For 10 crystals of space group Pmm2 that contain platinum, the shear modulus is not yet known. The crystal that reaches 63.0 GPa, within 0.6 GPa, is located by calculating the candidates successively with EAM in LAMMPS.

Listed below is the volume per atom of each candidate, as found in earlier calculations.

```
candidate,volume per atom (Å³)
Fe2CoNi4Pt,11.35
Fe3Ni4Pd4Pt,12.67
Co6NiPt,11.39
Fe3NiPdPt,12.46
Fe2Ni3Pd2Pt,12.50
Fe2CoPt,11.88
Co2Ni6Pd3Pt,12.30
Fe2Co2Ni3Pt,11.39
Co4NiCu5Pt2,11.66
Fe2Ni6Pd3Pt,12.37
```

Within crystals of space group Pmm2 that contain platinum, earlier calculations show that a lower shear modulus mostly accompanies a larger volume per atom. Candidates are chosen with this in mind.

For Fe2Ni6Pd3Pt, the first candidate, the calculation yields 51.4 GPa. A smaller volume per atom is called for, as the last value was too low. For Co6NiPt, with a volume per atom of 11.39 Å³, the calculation gives 63.0 GPa. Since this result is within the tolerance, the crystal in question is the one looked for.